Let us find the biaxial strain in the (110) plane at which SiGe2 (I-4m2) reaches a volume per atom of 22.31 Å³, to within 0.06 Å³. We try settings one at a time, calculating each with VASP 6.6.1 at the r2SCAN level. For this exercise, a calculation can be done at -2, -1, 0, +1 and +2 %, but not in between or beyond these values.

The first run, at 0 %, gives 21.78 Å³.

The value so far is too low. Since stretching a crystal usually gives it more volume, the next setting should be +2 %. It gives 22.34 Å³. The result falls within the tolerance, so the search is finished after two runs.